## A wanted density among crystals of space group P4/mmm

We calculate the density of 11 crystals of space group P4/mmm one after another, with PBEsol in VASP 6.6.1, until one lands within 0.3 g/cm³ of 6.9 g/cm³.

The mean atomic mass of each candidate, known beforehand, appears below.

```
candidate    mean atomic mass (u)
Zn2AgH3O                     36.8
BaCaHf2O6                    63.0
WMoSi4                       65.4
NbVMo2                       83.9
Ta3As5                      114.7
CsLaSn2S6                    70.2
NbSbO4                       46.4
SrCoCO2                      38.1
TiZnIr2                     124.4
Sn2Pb2TeSe3                 127.0
Mg6SbPN2                     32.7
```

Earlier results on crystals of space group P4/mmm guide the selection. Where the mean atomic mass is higher, the density is mostly higher as well. We start with WMoSi4. Its density comes out as 8.1 g/cm³. That is too high, so the next candidate has a lower mean atomic mass: BaCaHf2O6, at 63.0 u. It gives 7.5 g/cm³. Since the value is too high, we choose NbSbO4, whose mean atomic mass is lower at 46.4 u. Its result is 7.0 g/cm³. The search stops at NbSbO4: its value of 7.0 g/cm³ meets the target.